Here we look for a share of Na replaced by Zn that brings the lattice parameter a of Na2SiO3 (Cmc2_1) to 10.4800 Å. The tolerance is 0.0100 Å. The runs use PBEsol in VASP 6.6.1. Only a fixed set of settings can be run: 0, 8.33, 12.5 and 25 %.

Our first setting is 25 %. It gives 10.3173 Å. Since the first setting was at the end of the list and gave a value that is too low, the remaining settings all lie on one side. We take 8.33 %. The result is 10.4866 Å. At 8.33 %, the value is 10.4866 Å. That meets the target of 10.4800 Å. It took two runs. For exactly 10.4800 Å, we would need about 8.98 %, by interpolation between the runs.